Among 10 crystals of two elements, one with a minimum direct gap of 3.026 eV, within 0.200 eV, is sought. The minimum direct gap is calculated for one candidate at a time at the r2SCAN level with Quantum ESPRESSO. The geometries used here were obtained from an earlier relaxation with PBE.

The mean atomic mass of each candidate, known beforehand, is listed below.

```
candidate	mean atomic mass (u)
CuCl (wurtzite)	49
NaF (rock salt)	21
TiO2 (I4_1/amd)	27
HfC (P6_3mc)	95
Al2O3 (R-3c)	20
FeSi (P2_13)	42
Nb2O5 (Pbam)	38
SiO2 (C2/c)	20
SiO2 (P6_222)	20
Si3P4 (P6_3/m)	30
```

Among crystals of two elements, a smaller minimum direct gap has mostly been found together with a higher mean atomic mass in earlier work. The selection is guided accordingly.

The search begins with FeSi, for which a minimum direct gap of 0.249 eV is calculated.

Since this result is too low, a crystal with a lower mean atomic mass is selected next: SiO2 (C2/c), with 20 u, which gives 6.143 eV.

Linear estimation based on the last two results indicates a mean atomic mass of roughly 32 u. The candidate nearest to this, Si3P4 at 30 u, results in 0.210 eV.

The target is estimated at a mean atomic mass of about 25 u by a straight line through the last two points, and TiO2, with 27 u, is the closest remaining choice. It gives 2.960 eV.

This result is within the tolerance, so this crystal was identified as the one sought.